## Finding the pressure that gives NbN (NiAs type) the wanted electron mean free path at 300 K

We look for the pressure that brings the electron mean free path at 300 K of NbN (NiAs type) to 17.35 nm, to within 0.09 nm, calculating with r2SCAN in the unnamed code. The settings available for the runs were 0, 4, 8 and 12 GPa, and no others.

At 0 GPa, the first calculation gives 15.45 nm.

Our first run used the outermost setting there is, and the value it gave is too low. That leaves just one side to explore, so we move on to 8 GPa, which yields 16.71 nm.

From the last two runs, a linear estimate gives about 12.1 GPa. We take the nearest available setting, 12 GPa, and obtain 17.31 nm.

The result is within the tolerance, so the search is complete after three runs in total.